# A hunt through crystals of space group I4_1md for a given density of states near the Fermi level

Among 8 crystals of space group I4_1md, we seek one whose density of states near the Fermi level is 0.34 states/eV per atom, within 0.02 states/eV per atom. Calculations with PBE in SIESTA 5.4.2 check the candidates one at a time. Earlier calculations give the volume per atom of each candidate. The table lists them.

```
candidate	volume per atom (Å³)
LaInSb	32.0
MoAs	16.7
TiNbCN	10.6
ZrNbCN	11.9
WAs	16.8
WP	14.8
WMoN	12.2
TaGe	18.3
```

Earlier results give a useful hint, at least for crystals of space group I4_1md. The volumes per atom and densities of states near the Fermi level mostly move together. So a candidate with a larger volume per atom likely has a higher density of states near the Fermi level. We start with WP. The result is 0.55 states/eV per atom. Too high. TiNbCN has a smaller volume per atom, namely 10.6 Å³, so it comes next. It gives 0.35 states/eV per atom. So the search has found its crystal. It took two runs.